The biaxial strain in the (001) plane needed for a set minimum direct gap of Al3Ga5N8 (Cm)

At which biaxial strain in the (001) plane does the minimum direct gap of Al3Ga5N8 (Cm) reach 2.66 eV, within 0.02 eV? Answered by PBE calculations in VASP. Choice of setting is restricted to -2.4, -1.2, 0, +1.2 and +2.4 %.

First run at +1.2 %: 2.39 eV. Too low. A second run at -1.2 % shows which way to go. It gives 2.61 eV. The last step helped but fell short, so -2.4 % is next, giving 2.65 eV. That meets the target of 2.66 eV within tolerance after three runs. Search complete.